## Screening films that contain gallium for a target work function

We look for a crystal among 11 films that contain gallium whose work function is 3.936 eV, to within 0.020 eV. Each candidate is calculated in turn, using PBEsol in GPAW 26.7.0. Earlier calculations provide one mean nearest-neighbour distance per candidate. The table lists these values.

```
candidate      crystal structure                     film  mean nearest-neighbour distance (Å)
Ga2Cd(001)                     –   8 Å, Ga at the surface                                 2.97
Ga4Ni3(001)                 C2/m                    9.1 Å                                 2.38
MnGa(110)                 P4/mmm                    3.8 Å                                 2.61
SrAl2Ga2(010)               C2/m                    6.6 Å                                 2.77
Ta3Ga2(100)                    –  10 Å, Ga at the surface                                 2.60
GaInBi2(001)               P-4m2                   14.3 Å                                 2.99
Al2Ga(100)                  C2/m                   21.1 Å                                 2.83
Ga3Fe(001)              P4_2/mnm                   16.2 Å                                 2.37
Ga2Pt(110)          antifluorite                    4.2 Å                                 2.54
SrAlGa(11-20)              P-6m2                    6.6 Å                                 2.81
TaAlGa2(100)                   –   8 Å, Al at the surface                                 2.67
```

Among films that contain gallium, a larger mean nearest-neighbour distance mostly goes with a smaller work function. The search uses this rule to choose the next candidate.

The search begins with Ga4Ni3(001), which gives a work function of 4.495 eV.

The target is lower than this result. A candidate with a larger mean nearest-neighbour distance is therefore chosen. SrAl2Ga2(010), at 2.77 Å, gives 3.926 eV.

This matches the target of 3.936 eV within the tolerance. It is the crystal that was sought.